For C (diamond), the biaxial strain in the (111) plane giving a band gap of 5.38 eV within 0.01 eV is located with HSE06 calculations in Quantum ESPRESSO. Prior to these calculations, the structures had been relaxed with PBE. Results can be obtained at -1.5, -0.75, 0, +0.75 and +1.5 % and at no intermediate or additional settings.

The first run, at 0 %, gives 5.35 eV. Too low. A second run at +0.75 % is needed to establish the direction and gives 5.31 eV. The linear estimate based on the last two runs is −0.56 %. Taking the nearest available setting, −0.75 %, yields 5.38 eV. The target of 5.38 eV is thus met within the tolerance, and the search is concluded after three runs.

All runs described above are listed below in the order in which they were made.

| strain (%) | band gap (eV) |
|---|---|
| 0 | 5.35 |
| 0.75 | 5.31 |
| −0.75 | 5.38 |